Which of 14 crystals that contain nitrogen has a mean nearest-neighbour distance of 2.0132 Å, within 0.0200 Å? The mean nearest-neighbour distance is calculated for one candidate at a time with LDA in the unnamed plane-wave code.

The mean atomic mass of each candidate is already known:

```
candidate    structure  mean atomic mass (u)
Al2Ga4PN5         P3m1                    36
ScIn3N4           P3m1                    56
Mn2CrGaN      P4_2/mmc                    49
Sc6GaInN8         Immm                    35
GaIn3N4           P3m1                    59
In4SbN3          P-43m                    78
AlN          NiAs type                    20
Hf6C5N            C2/m                    95
AlGa5As3P2N         Cm                    56
HfTiTaN3          P3m1                    75
Ti2CN           P4/mmm                    30
Ti2NbN3           C2/m                    38
B5Sb3N8           P3m1                    33
AlBAsN           P-6m2                    32
```

Among crystals that contain nitrogen, a higher mean atomic mass has mostly gone with a larger mean nearest-neighbour distance in earlier results, and the search uses this.

The first calculation, for Ti2NbN3, gives a mean nearest-neighbour distance of 2.0955 Å. Since the value exceeds the target, we pick Ti2CN, with a lower mean atomic mass of 30 u. Its result is 2.1065 Å. The rule of thumb fails for Ti2CN, whose result is further from the target. Since the mean atomic mass does not tell the whole story, the search continues. Since the value exceeds the target, we pick AlN, with a lower mean atomic mass of 20 u. Its result is 2.0207 Å. This crystal is the one that was looked for, so the search ends after three runs.